## Tuning the mean nearest-neighbour distance of CoNiB2 (P2_1/m) by varying the strain along [100] under uniaxial stress

Using PBEsol in VASP, we searched for the strain along [100] under uniaxial stress at which CoNiB2 (P2_1/m) has a mean nearest-neighbour distance of 1.9305 Å, within 0.0007 Å. Only -1.5, -1, -0.5 and 0 % are available as settings for the runs.

The first run, at 0 %, gives 1.9404 Å. The current result is too high. Because stretching a crystal usually moves its atoms apart, the search moved to −0.5 %, which gave 1.9355 Å. From a straight line through the last two results, the target lies at about −1.01 %. At −1 %, the closest setting, the value is 1.9307 Å. The result is close enough to 1.9305 Å, so no further runs were needed.